Finding the pressure that gives CsKMgSe2 (P-4m2) a chosen lattice parameter c

Using r2SCAN in GPAW 26.7.0, we look for the pressure at which CsKMgSe2 (P-4m2) has a lattice parameter c of 7.1719 Å, give or take 0.0100 Å. The available settings are 0, 1.5, 3 and 4.5 GPa. Calculations at any other setting cannot be requested.

A first run at 0 GPa yields 7.2707 Å. The current value is too high. Since pressure usually shortens the lattice parameters, the next setting has to lie on the side that corrects this, which is 1.5 GPa. It gives 7.1661 Å. Since this is close enough to 7.1719 Å, within the tolerance, no further runs are needed. The search took two runs in total. From interpolation between the runs, the setting for exactly 7.1719 Å is about 1.42 GPa.